The task is to find the biaxial strain in the (001) plane at which the mean nearest-neighbour distance of ZrN (rock salt) reaches 2.281 Å, within 0.002 Å. Each run is an r2SCAN calculation in the unnamed plane-wave code. The set of permitted settings is limited to 0, +1.2, +2.4 and +3.6 %.

The initial run is made at 0 % and gives 2.293 Å. With the first run at an end of the range and its value too high, only one direction is left to explore. The workflow continues with +1.2 %: 2.281 Å. This is within the tolerance of the target, and the search ends after two runs.